**Defect formation energy among tantalum vacancies in crystals that contain aluminium**

The question addressed here is which of 8 tantalum vacancies in crystals that contain aluminium has a defect formation energy of 2.18 eV, within 0.20 eV. The defect formation energy is calculated for one candidate at a time with PBEsol in VASP 6.6.1. Previous calculations have established the outward shift of the neighbours of each candidate, and these values are summarized in the table.

```
candidate    crystal structure                                      defect  mean outward shift of neighbours (Å)
Ti2TaAl5                P4/mmm                Ta vacancy, cell of 31 atoms                                -0.035
TaAl6W                  P4/mmm                Ta vacancy, cell of 31 atoms                                -0.043
Zr3Ta3Al2C4              P-3m1  Ta vacancy (6-fold site), cell of 35 atoms                                 0.091
TiTaAl6                   Cmmm                Ta vacancy, cell of 31 atoms                                -0.013
Ta3Al5                  P4/mmm  Ta vacancy (site 1 of 3), cell of 31 atoms                                -0.021
Ta3AlC2               P6_3/mmc  Ta vacancy (3-fold site), cell of 47 atoms                                -0.014
Ba2TaAlO6               P4/mmm                Ta vacancy, cell of 39 atoms                                 0.211
TiTaAlC                  P-3m1                Ta vacancy, cell of 31 atoms                                -0.006
```

In tantalum vacancies in crystals that contain aluminium, a larger outward shift of the neighbours has usually been associated with a higher defect formation energy. This observation, limited to tantalum vacancies in crystals that contain aluminium, guides the order in which candidates are examined.

The first candidate is the Ta vacancy in Ti2TaAl5, and its defect formation energy comes out at 1.66 eV.

Because this value is below the target, the next calculation concerns the Ta vacancy in Ta3AlC2, whose outward shift of the neighbours is larger, at -0.014 Å. It returns 3.82 eV.

The last two results, taken along a straight line, suggest an outward shift of the neighbours near -0.030 Å. Among those not yet calculated, the Ta vacancy in Ta3Al5 comes closest at -0.021 Å. Its result is 2.17 eV.

With this value the search is complete, as this crystal meets the requirement.